Which of 11 crystals that contain caesium reaches a mean nearest-neighbour distance of 2.282 Å, within 0.050 Å? We compute candidates one by one using PBE+D3(BJ) in VASP. The table below gives the mean atomic mass, known in advance, for each candidate.

```
candidate                   mean atomic mass (u)
CsF (CsCl type)                             76.0
CsRbInAuCl6 (F-43m)                         74.3
CsCl (rock salt)                            84.2
Cs2GaTlF6 (Fm-3m)                           65.4
CsHgBr3 (cubic perovskite)                 114.6
CsTlBr3 (cubic perovskite)                 115.4
Cs2NaGaF6 (Fm-3m)                           47.3
CsRbSn2Br6 (P4/mmm)                         93.5
CsI (CsCl type)                            129.9
Cs2Na2Br2O (I4/mmm)                         69.7
CsCl (CsCl type)                            84.2
```

Earlier results for crystals that contain caesium show that those with a higher mean atomic mass mostly have a larger mean nearest-neighbour distance. This guides the choice of candidates.

We begin the search at CsTlBr3, which yields 3.134 Å.

Too high. We pick CsF with a lower mean atomic mass of 76.0 u and obtain 3.168 Å.

CsF breaks the expected trend and moves the value away from the target. We note that the mean atomic mass is not everything and continue. We need a lower value and turn to Cs2NaGaF6, with a lower mean atomic mass of 47.3 u. It returns 2.228 Å.

Too low. We pick Cs2GaTlF6 with a higher mean atomic mass of 65.4 u and obtain 2.283 Å.

The result meets the target of 2.282 Å, so this crystal is the answer.